Which of 9 films with (11-20) faces has a surface energy of 1.91 J/m², within 0.03 J/m²? We answer this by calculating candidates one by one with PET-MAD-S 1.6+D3(BJ) in UPET.

Earlier calculations provide the mean nearest-neighbour distance of each candidate, and we list these values here.

```
candidate         crystal structure    film  mean nearest-neighbour distance (Å)
GaInSbAs(11-20)                 R3m   6.6 Å                                2.527
Ca2NCl(11-20)                 P-3m1   3.6 Å                                2.289
CdSe(11-20)                wurtzite   4.3 Å                                2.577
InAlN2(11-20)                  P3m1   5.0 Å                                1.895
GaAlP2(11-20)                  P3m1   5.8 Å                                2.320
KBiS2(11-20)                   R-3m  12.3 Å                                2.742
ZnHgTeSe(11-20)                 R3m   8.6 Å                                2.542
GaInP2(11-20)                  P3m1  10.0 Å                                2.384
Al4GaAsP4(11-20)                R3m   5.8 Å                                2.337
```

In earlier results for films with (11-20) faces, the mean nearest-neighbour distance and the surface energy mostly move in opposite directions, those with a larger mean nearest-neighbour distance having a lower surface energy. We follow this trend in choosing.

For GaInSbAs(11-20), the first candidate, the result is 0.71 J/m². The value lies below the target, so the next candidate should have a smaller mean nearest-neighbour distance. We choose InAlN2(11-20) (1.895 Å) and obtain 1.91 J/m². The result agrees with 1.91 J/m² within the tolerance, so this is the crystal that was sought.